The search covers 11 crystals that contain antimony. Target: a mean nearest-neighbour distance of 2.52 Å, tolerance 0.03 Å. Each candidate is calculated separately with SCAN in VASP 6.6.1. The candidates and their known mean atomic mass values are as follows.

```
candidate     structure  mean atomic mass (u)
Mg6SbAs3           R-3m                    49
AlGaInSb3          P3m1                    96
AlGaIn2Sb4        P-4m2                   102
Al4SbAs2P            Pm                    51
GaInSbN            P3m1                    80
NaLi2Sb         Heusler                    40
Mg2Sb3AsO12        Cmm2                    38
AlSbAsN            P3m1                    59
HgSb3        Cu3Au type                   141
Zr2CuSb3          P-4m2                   102
Ga2SbAs          Pmn2_1                    84
```

Within crystals that contain antimony, earlier results link a higher mean atomic mass to a larger mean nearest-neighbour distance in most cases. The selection relies on this.

The first candidate is AlGaInSb3, with a mean nearest-neighbour distance of 2.69 Å.

To bring the value down, a crystal with a lower mean atomic mass is taken: GaInSbN, at 80 u. Its result is 2.19 Å.

A straight line through the last two results places the target at a mean atomic mass of about 91 u. Of the remaining candidates, Ga2SbAs is nearest, at 84 u, and gives 2.50 Å.

This crystal meets the target of 2.52 Å within tolerance. The search ends after three runs.